Aim: find the biaxial strain in the (001) plane at which YIn2N3 (C2/c) has a minimum direct gap of 1.09 eV, within 0.02 eV. Method: BLYP, run in SIESTA 5.4.2. Relaxation of the structures was done first, with r2SCAN. Calculations are limited to -4.5, -3, -1.5 and 0 %.

First run at 0 %: the result is 1.05 eV. The first run used the setting at one end of the range, and its value was too low. Only settings on one side remain, so -1.5 % is next. It gives 1.15 eV. The search ends without a match. -1.5 % and 0 % are neighbours among the available settings, and their results bracket 1.09 eV, yet both fall outside the tolerance. The closer one is 0 %, with 1.05 eV. Linear interpolation puts the target at about -0.6 %.